Screening crystals that contain zirconium for a target Young's modulus

The aim is to find, among 14 crystals that contain zirconium, a crystal whose Young's modulus is 182.4 GPa to within 7.0 GPa. Candidates are calculated one after another using SevenNet-l3i5 in SevenNet. The volume per atom of each candidate is known from earlier calculations and is listed below.

| candidate | volume per atom (Å³) |
|---|---|
| ZrW3Si5 (Cm) | 15.09 |
| BaSrZr2O6 (P4/mmm) | 15.09 |
| ZrTa2NbN4 (Cmmm) | 11.16 |
| ZrHf2SnS8 (R3m) | 21.07 |
| ZrZnO3 (R3c) | 12.19 |
| Zr3Hf3O2 (C2) | 17.92 |
| Zr3Al3Ag2Pd (P-62m) | 18.59 |
| ZrCoP (P-62m) | 14.27 |
| Li4ZrS3O (Cmc2_1) | 17.96 |
| ZrMoSe8 (P422) | 23.91 |
| ZrSiGe2O8 (Pmmm) | 10.37 |
| CaLi2ZrS4 (Pc) | 19.90 |
| ZrAlWC (P3m1) | 15.14 |
| ZrV3Si8 (C222) | 13.75 |

For crystals that contain zirconium, previous results indicate that the Young's modulus is mostly lower where the volume per atom is larger. The choice of candidates is guided accordingly.

Calculation begins with CaLi2ZrS4, which gives 54.9 GPa. Being too low, the last result points to a smaller volume per atom. ZrZnO3, with 12.19 Å³, is calculated next and gives 154.5 GPa. The value lies below the target. Moving to a smaller volume per atom, the next choice is ZrSiGe2O8 (volume per atom: 10.37 Å³), with the result 276.6 GPa. A straight line through the last two results puts the target at a volume per atom of about 11.77 Å³. Of the remaining candidates, ZrTa2NbN4 comes closest (11.16 Å³), and it gives 179.9 GPa. This crystal therefore meets the requirement, and the search concludes after four runs.